Here we search for the strain along [100] under uniaxial stress that gives CaMnSeS (Cm) a transverse strain of 0.496 %, with a tolerance of 0.050 %, by running PBEsol calculations in GPAW. Runs are available at -1.6, -0.8, +0.8 and +1.6 % and at no other settings.

We start at +0.8 % and get −0.243 %. A value that is too low can be corrected with some basic physics: a crystal that is stretched in one direction usually shrinks across it. So we move to −0.8 %. This gives 0.248 %. The straight line through our last two points crosses the target near −1.61 %. Running at −1.6 %, the closest setting, gives 0.499 %. That result is close enough to 0.496 %, and we can stop.